# Locating the strain along [110] under uniaxial stress at which TiNi4As2 (P4_2/mnm) reaches a target density

The question here is at which strain along [110] under uniaxial stress the density of TiNi4As2 (P4_2/mnm) reaches 8.20 g/cm³, within 0.01 g/cm³. We answer it with PBEsol calculations in VASP 6.6.1. Keep in mind that calculations can be run only at -1.5, 0, +1.5 and +3 %, so the answer has to be one of these settings.

At +1.5 %, the first calculation gives 8.16 g/cm³. The result so far is too low, and stretching a crystal usually lowers its density. On that basis the search continues with −1.5 %, which returns 8.25 g/cm³. Drawing a straight line through the last two results, we expect the target at about +0.2 %. The nearest setting we can use is 0 %, and it gives 8.20 g/cm³. This meets the target of 8.20 g/cm³ within the tolerance, so no further runs are needed.